# In search of the right pressure: the effective electron mass of K2ScTlBr6 (Fm-3m)

At which pressure does the effective electron mass of K2ScTlBr6 (Fm-3m) reach 0.82 mₑ, within 0.02 mₑ? Calculations with PBEsol in VASP are used to answer this question. Within this study, a crystal can be computed at 0, 2, 4 and 8 GPa only.

The search begins at 0 GPa, where the result is 1.03 mₑ. Since the first run already used an extreme setting and its result came out too high, there was no choice about the direction of the next step. That step was 2 GPa, with a result of 0.94 mₑ. A straight line through the previous two results meets the target at approximately 4.7 GPa. Running at the nearest available setting, 4 GPa, gives 0.88 mₑ. Direction correct, distance too short: the next run goes on to 8 GPa and gives 0.77 mₑ. The target of 0.82 mₑ lies between the results for 4 GPa and 8 GPa, two settings that sit next to each other, and both fall outside the tolerance. The better of them is 8 GPa, with 0.77 mₑ. Were a setting between them available, linear interpolation indicates it would lie near 6.2 GPa.